## Tuning the volume per atom of Ti2Mo2Te7Se (P3m1) through the biaxial strain in the (0001) plane

This search aims to find the biaxial strain in the (0001) plane at which Ti2Mo2Te7Se (P3m1) attains a volume per atom of 24.82 Å³, to within 0.03 Å³, using rev-vdW-DF2 calculations in VASP 6.6.1. Runs were possible at -2.4, -1.6, -0.8 and 0 % and at no other settings, which limits the question to these points.

Starting at −0.8 %, the calculation returns 25.26 Å³.

The value so far was too high. Because stretching a crystal usually gives it more volume, the next run used −2.4 %, which gave 24.83 Å³. The result falls within the tolerance, which ends the search after two runs.